# Screening crystals that contain tellurium by effective hole mass

There are 11 candidates, all crystals that contain tellurium. The goal is an effective hole mass of 0.208 mₑ, with a tolerance of 0.030 mₑ. Calculations use r2SCAN in VASP, one crystal at a time. Structure relaxation used a different method: r2SCAN+rVV10.

The table lists the band gap for each candidate. The values come from earlier calculations.

| candidate | structure | band gap (eV) |
|---|---|---|
| W4TeSe4S3 | Pm | 1.053 |
| Ge3Te2Se | P3m1 | 0.582 |
| Pb4Bi4Te5Se5 | Pm | 0.874 |
| GeBi3SbTe7 | P3m1 | 0.659 |
| AlGeTe3 | P-31m | 1.377 |
| GeBiSb3Te7 | P3m1 | 0.441 |
| Sn2TeSe | Pmn2_1 | 0.568 |
| Pb4Sb2Te2S5 | R-3m | 0.466 |
| W2TeSe2S | Pm | 0.910 |
| As2Te2Se | R-3m | 0.596 |
| Sc2TeSe2 | R3m | 0.693 |

Earlier results cover crystals that contain tellurium. In these, the effective hole mass is mostly larger where the band gap is larger. The search uses this as a guide.

The search starts with AlGeTe3. The result is 0.324 mₑ.

The result exceeds the target. So the search moves to a smaller band gap, picking W4TeSe4S3 (1.053 eV). The result is 0.879 mₑ.

The rule of thumb fails for W4TeSe4S3. The result moved away from the target. The band gap is only a partial guide. To bring the value down, the search moves to a smaller band gap. With 0.441 eV, GeBiSb3Te7 is chosen, and it gives 0.090 mₑ.

A straight line through the last two results points to a band gap of roughly 0.533 eV. Among those left, Sn2TeSe is nearest with 0.568 eV. Its result is 0.194 mₑ.

This crystal meets the target of 0.208 mₑ. The search stops.